Using EAM in LAMMPS, we calculate the longitudinal speed of sound of 9 crystals that contain cobalt one at a time until one lies within 0.1 km/s of 4.8 km/s. The table below lists the mean nearest-neighbour distance of each candidate from earlier calculations.

```json
[
  {"candidate": "TaCoCu (Imma)", "mean nearest-neighbour distance (Å)": 2.54},
  {"candidate": "Fe2Co3Pt (Cmmm)", "mean nearest-neighbour distance (Å)": 2.43},
  {"candidate": "Ta2Co9W (R3m)", "mean nearest-neighbour distance (Å)": 2.56},
  {"candidate": "CoNi2PdPt (Pm)", "mean nearest-neighbour distance (Å)": 2.55},
  {"candidate": "CoNi3Pd2 (Amm2)", "mean nearest-neighbour distance (Å)": 2.53},
  {"candidate": "CoNi2 (P-3m1)", "mean nearest-neighbour distance (Å)": 2.49},
  {"candidate": "Co3AgW2 (R-3m)", "mean nearest-neighbour distance (Å)": 2.58},
  {"candidate": "CoNi2Cu2 (R3m)", "mean nearest-neighbour distance (Å)": 2.50},
  {"candidate": "Co2CuPt (Pmmm)", "mean nearest-neighbour distance (Å)": 2.53}
]
```

Among crystals that contain cobalt, a larger mean nearest-neighbour distance has mostly gone with a lower longitudinal speed of sound in earlier results. The search uses this to choose candidates. We start with Fe2Co3Pt and obtain a longitudinal speed of sound of 5.3 km/s. The result exceeds the target. We pick a crystal with a larger mean nearest-neighbour distance, CoNi2 at 2.49 Å, and obtain 5.6 km/s. The result for CoNi2 moved away from the target, against the rule of thumb. The mean nearest-neighbour distance is therefore not all that counts, and the search goes on. We need a lower value and therefore a larger mean nearest-neighbour distance. The next candidate, Ta2Co9W (2.56 Å), yields 4.8 km/s. This crystal meets the target of 4.8 km/s, and the search stops here.